The question here is which of the 11 crystals that contain antimony comes to an effective electron mass of 0.359 mₑ, to within 0.050 mₑ. Calculations are done one candidate at a time, with PBE in the unnamed plane-wave code.

The table below lists the band gap of each candidate, taken from earlier calculations.

| candidate | band gap (eV) |
|---|---|
| Sb2Te2Se (P2_1/m) | 0.30 |
| Al4SbAs2P (Amm2) | 0.71 |
| Li2NbSbO6 (R-3) | 2.68 |
| Li2TaSbO6 (R3) | 3.01 |
| Al4SbAsP2 (R3m) | 0.41 |
| Al2Ga2SbAs2P (P2) | 0.43 |
| LiSbSe2 (Pmmn) | 0.30 |
| Al12Sb2As9P (Pm) | 1.21 |
| VGe2SbO6 (Amm2) | 1.58 |
| K4VSbO6 (P3) | 1.80 |
| Al5Sb2As2P (Cm) | 1.00 |

Earlier results for crystals that contain antimony show that those with a larger band gap mostly have a larger effective electron mass, and this guided the choice of candidates.

1. Al2Ga2SbAs2P is calculated first and gives 0.068 mₑ.
2. Too low. Moving to a larger band gap, the search takes Al5Sb2As2P, at 1.00 eV, which returns 0.368 mₑ.

Al5Sb2As2P meets the target with 0.368 mₑ, after two runs.